Which of 11 crystals of four elements has a longitudinal speed of sound of 5.8 km/s, within 0.1 km/s? The longitudinal speed of sound is calculated with PET-OMat-S in UPET 0.3.1, one candidate at a time. The table gives the known mean atomic mass for every candidate.

| candidate | mean atomic mass (u) |
|---|---|
| Al3GaIn2Sb6 (P3m1) | 92.6 |
| Nb3CrC2N2 (Cm) | 47.8 |
| Mg2Cd2Te3S (Pmm2) | 86.0 |
| MgCd2Se2S (Imm2) | 73.2 |
| Li2CrCoO4 (C2/m) | 23.6 |
| Si3Ge2Pb3C4 (Cm) | 74.9 |
| Ag2SnPbS4 (C2/m) | 83.7 |
| Li2Ga2TeSe3 (Fmm2) | 64.7 |
| Ti4Nb4Si5Ge3 (Pm) | 57.6 |
| ZrCo6Si4Ge2 (P3m1) | 54.0 |
| BaHfCCl (R3m) | 90.8 |

Earlier results for crystals of four elements show that those with a higher mean atomic mass mostly have a lower longitudinal speed of sound. This guides the choice here. First: Si3Ge2Pb3C4, with a longitudinal speed of sound of 4.0 km/s. Too low, so next is ZrCo6Si4Ge2, with its lower mean atomic mass (54.0 u). It comes out at 6.9 km/s. A straight line through the last two results puts the target at a mean atomic mass of about 61.9 u. Of those left, Li2Ga2TeSe3 comes nearest (64.7 u) and gives 3.7 km/s. On a straight line through the last two points, the target lies near a mean atomic mass of 57.7 u. Ti4Nb4Si5Ge3 (57.6 u) is nearest and yields 5.8 km/s. That matches the target of 5.8 km/s, so this is the crystal sought. The search ends after four runs.